A search was made for the pressure at which the band gap of ScAl3N4 (Pm-3m) equals 2.11 eV to within 0.01 eV, using PBE as implemented in the unnamed code. Only the settings 0, 4, 8 and 12 GPa can be examined, as the runs are restricted to these values.

A first run at 8 GPa produces 2.05 eV. The result lies below the target. To find out which way to go, a further run at 12 GPa was performed, which gives 2.02 eV. A linear estimate based on the two most recent runs places the target near 0.0 GPa, so the next calculation is made at 0 GPa, the closest available setting. It yields 2.11 eV. This lies within the tolerance, and the search ended there.

A summary of every run described above, listed in chronological order, is provided in the table below.

```
pressure (GPa)  band gap (eV)
8                        2.05
12                       2.02
0                        2.11
```